### What pressure gives CoNi5Ir2Si8 (Pm) the lattice parameter b we are after

The question was at which pressure the lattice parameter b of CoNi5Ir2Si8 (Pm) reaches 3.3303 Å, to within 0.0030 Å. I've tried to answer it with PBE calculations in VASP. The calculations can only be run at 0, 1.5, 3 and 6 GPa.

Starting at 0 GPa, I obtained 3.3385 Å. Because pressure usually shortens the lattice parameters, a value that is too high tells you which side of the range to search. I therefore went to 3 GPa and got 3.3138 Å.

Going by a straight line through the two most recent runs, the target should lie near 1.0 GPa. I used the nearest available setting, 1.5 GPa, which gave 3.3259 Å. None of the available settings gets within the tolerance. The target of 3.3303 Å sits between the results for 0 GPa and 1.5 GPa, adjacent settings, and the better of them is 1.5 GPa with 3.3259 Å. A linear interpolation suggests the target would be reached at about 1.0 GPa.

Below is a summary of each run mentioned above, kept in the order I ran them.

```
pressure (GPa)	b (Å)
0	3.3385
3	3.3138
1.5	3.3259
```